The mean nearest-neighbour distance across crystals that contain hafnium: finding a match to a target

The task is to find, among 12 crystals that contain hafnium, a crystal whose mean nearest-neighbour distance is 2.55 Å to within 0.05 Å. Candidates are computed one by one with PBE in VASP 6.6.1. The candidates and their known mean atomic masses are as follows.

| candidate | mean atomic mass (u) |
|---|---|
| Hf3Co3Si2Ge (P-62m) | 93.5 |
| HfV2Si3C6 (P31m) | 36.4 |
| HfSiO4 (P-42_1m) | 45.1 |
| Mg7Hf (Fm-3m) | 43.6 |
| Zr2HfIn (Heusler) | 118.9 |
| HfSnTe2Se2 (C2) | 118.4 |
| Hf5GeN8 (R-3m) | 76.9 |
| Sr4ZrHfO8 (P2/m) | 53.4 |
| HfFe2PbO6 (R32) | 59.3 |
| HfTiSiGe (Pmmm) | 81.8 |
| Hf2Ti3W3Si8 (Pmm2) | 79.8 |
| HfMoGe2 (Immm) | 104.9 |

The choice is guided by what earlier results show for crystals that contain hafnium, namely that a higher mean atomic mass mostly comes with a larger mean nearest-neighbour distance.

The first candidate is Hf5GeN8, with a mean nearest-neighbour distance of 2.09 Å.

Too low. The next candidate, HfMoGe2, has a higher mean atomic mass (104.9 u) and gives 2.64 Å.

Fitting a straight line to the last two results gives a mean atomic mass of about 100.3 u for the target. The best match left is Hf3Co3Si2Ge, with 93.5 u, and it gives 2.52 Å.

So this crystal is the answer, matching 2.55 Å closely enough.